### Crystals of space group Cmcm: screening for a target volume per atom

Target for this search: a volume per atom of 12.93 Å³, within 0.60 Å³, among 10 crystals of space group Cmcm. The candidates are calculated one by one with PET-OMat-S in UPET. The mean atomic mass is already known for every candidate and is listed below.

| candidate | mean atomic mass (u) |
|---|---|
| Li2AgSb | 61 |
| LiH2IO | 30 |
| Cs2AgBi | 146 |
| LuSi | 102 |
| Fe3B | 45 |
| LaNiSi2 | 63 |
| Y2HfO5 | 55 |
| TiV2C | 40 |
| Al3NiCuRh | 51 |
| LaSi | 83 |

For crystals of space group Cmcm, previous results indicate that the volume per atom is mostly larger when the mean atomic mass is higher. This is used to order the candidates.

First, TiV2C was calculated, giving 11.62 Å³. Too low. Following the rule of thumb, Fe3B was chosen next for its higher mean atomic mass of 45 u, and it gave 9.72 Å³. Against expectation, Fe3B gave a result further from the target. The mean atomic mass does not account for everything, and the search goes on. As the value is too low, the search moved to a higher mean atomic mass, choosing Y2HfO5 (55 u). The calculation gave 15.67 Å³. Drawing a straight line through the previous two results pointed to a mean atomic mass of about 50 u. Among those left, Al3NiCuRh (51 u) was closest. Its result was 13.28 Å³. This identifies the crystal in question, and no further candidates were examined.